## Searching crystals that contain indium for a wanted formation energy

Our aim was to find a candidate among 10 crystals that contain indium with a formation energy within 0.040 eV/atom of −1.152 eV/atom. The calculations were done one crystal at a time in VASP 6.6.1 with r2SCAN.

Earlier calculations give us the mean nearest-neighbour distance of each candidate, listed in the following table.

| candidate | structure | mean nearest-neighbour distance (Å) |
|---|---|---|
| YGaIn4N6 | Cm | 2.0788 |
| Nb15In | Pm-3m | 2.8327 |
| GaIn4AsP4 | R3m | 2.5069 |
| Al2Ga3InSb3N3 | P31m | 2.1806 |
| GaInS3 | P6_3/mmc | 2.4570 |
| Mg2InCuS4 | I-42m | 2.3780 |
| Sc3InN4 | Pm-3m | 2.2768 |
| InCuAu2Bi | P3m1 | 2.7562 |
| InTlCu2Se4 | P222_1 | 2.4772 |
| TiIn | CsCl type | 2.9257 |

For crystals that contain indium, a larger mean nearest-neighbour distance usually goes along with a higher formation energy, based on earlier results. This helped us choose the next candidate.

For TiIn, our first candidate, we get a formation energy of −0.103 eV/atom.

Since this is too high, the next candidate should have a smaller mean nearest-neighbour distance. We chose Sc3InN4 (2.2768 Å) and got −1.608 eV/atom.

A straight line through the last two results puts the target at a mean nearest-neighbour distance of about 2.4734 Å. Of the candidates left, InTlCu2Se4 comes nearest (2.4772 Å), and it gives −0.432 eV/atom.

Drawing a straight line through the two latest results, we expect the target near a mean nearest-neighbour distance of 2.3545 Å. The closest remaining candidate is Mg2InCuS4 at 2.3780 Å, which gives −1.139 eV/atom.

This matches −1.152 eV/atom within the tolerance, so the search is over.